The question is which biaxial strain in the (0001) plane brings the volume per atom of Co2Ni2RuSi10 (R-3m) to 13.620 Å³, within 0.040 Å³. It is answered with PBE in VASP. Values are available at -2, -1, 0, +1 and +2 %. Other settings have no entries.

The first run, at -2 %, gives 13.063 Å³. The value so far is too low. Since stretching a crystal usually gives it more volume, the next run uses -1 %. It gives 13.241 Å³. The last two runs give a linear estimate of about +1.1 %. The next run is at +1 %, the nearest available setting. It gives 13.611 Å³. That is within the tolerance. In total the search took three runs.